The question here is at which biaxial strain in the (11-20) plane the strain normal to the plane of Al5Ga3As8 (P3m1) reaches 0.75 %, to within 0.10 %. We answer it with PET-MAD-S 1.6 calculations in UPET 0.3.1. Keep in mind that the search is limited to the settings -2.4, -1.2, +1.2 and +2.4 %, because runs can only be carried out at these.

At +1.2 %, the starting point, the calculation yields -0.64 %. The result so far is too low. Since a crystal that is stretched in a plane usually gets thinner across it, the next setting should lie on the side that corrects this, so we ran -2.4 %, which gave 1.54 %. Assuming the result changes linearly through the last two runs, the target lies at about -1.1 %. Using the nearest possible setting, -1.2 %, we obtain 0.75 %. The value is within the tolerance, which completes the search after three runs.